Matching a set lattice parameter a for LaS (rock salt) by varying the share of S replaced by Se

Runs with r2SCAN+D3(BJ)-ATM in the unnamed plane-wave code are used to determine the share of S replaced by Se at which LaS (rock salt) has a lattice parameter a of 6.0247 Å, within 0.0100 Å. Runs can be carried out at 0, 25, 50, 75 and 100 %, and nowhere in between.

The initial calculation, at 100 %, returns 6.0816 Å. A value above the target from the first run, taken at an end of the range, leaves only one direction open. Next in that direction is 50 %, with a result of 5.9785 Å.

A straight line through the last two runs reaches the target at about 72 %. The nearest available setting is 75 %, which gives 6.0312 Å. That is close enough to the target of 6.0247 Å, and the search stops after three runs.